The question is at which biaxial strain in the (11-20) plane the mean nearest-neighbour distance of BeCd3Se2S2 (P3m1) reaches 2.4055 Å, within 0.0006 Å. I answered it with PET-OMAD-S calculations in UPET. The runs are limited to -0.5, 0, +0.5 and +1 %.

At 0 %, the first result is 2.4026 Å. The current value is too low. The relevant fact here is that stretching a crystal usually moves its atoms apart. Following it, the next setting is +0.5 %. That run gives 2.4057 Å. That result meets the target within the tolerance. No further runs are needed.